This section traces a search for the biaxial strain in the (0001) plane at which the density of states near the Fermi level of Si2GeC (P3m1) equals 0.216 states/eV per atom, within 0.006 states/eV per atom, based on PBEsol calculations performed in VASP 6.6.1. Structural relaxation had been carried out beforehand with PBE, and these structures were used without change. Calculations are available only at the following settings: -3, -1.5, 0, +1.5 and +3 %.

A first calculation at 0 % gives a value of 0.188 states/eV per atom.
Being below the target, this result calls for a second run to fix the direction. At +3 %, the value is 0.160 states/eV per atom.
From a linear estimate based on the last two runs, the target should lie near −3.0 %. A run at the nearest available setting, −3 %, gives 0.274 states/eV per atom.
With the target between the values at −3 % and 0 %, a run at the intermediate setting −1.5 % follows. It yields 0.217 states/eV per atom.
With 0.217 states/eV per atom at −1.5 %, the target is met, and the search is complete after four runs.
Between the calculated points, exactly 0.216 states/eV per atom corresponds to roughly −1.45 %.